The question is which of 14 crystals that contain tantalum has a minimum direct gap of 0.53 eV, within 0.10 eV. We calculate the minimum direct gap one candidate at a time with PBE in Quantum ESPRESSO.

From earlier calculations, the candidates have the following values of formation energy:

| candidate | structure | formation energy (eV/atom) |
|---|---|---|
| ScTaO4 | Cmmm | -3.1431 |
| Sr2TaGaO6 | C2/m | -2.7413 |
| TaVSe5 | Pmn2_1 | -0.4093 |
| TaAsO4 | Cmmm | -1.9329 |
| YTaO4 | I-4m2 | -3.2085 |
| Ba2ScTaO6 | P4/mmm | -3.1313 |
| TaVO5 | P2/m | -2.4511 |
| TaAlPb2O6 | Pmm2 | -2.1860 |
| TaGaO4 | Cmc2_1 | -2.2416 |
| LaYTa2O8 | C2 | -3.2340 |
| TaBiO4 | I4_1/amd | -2.0974 |
| TaVS5 | Pmn2_1 | -0.6260 |
| TaInO4 | Cmc2_1 | -2.2314 |
| Ta2PbO6 | R3 | -2.5345 |

Earlier work on crystals that contain tantalum gives a useful rule of thumb: higher formation energy, mostly smaller minimum direct gap. That is what steers the next pick.

Our first run is on TaBiO4, which gives 3.44 eV.

Too high. Next is TaVSe5, whose formation energy is higher at -0.4093 eV/atom, and it gives 0.51 eV.

So this is the one, and the search ends here.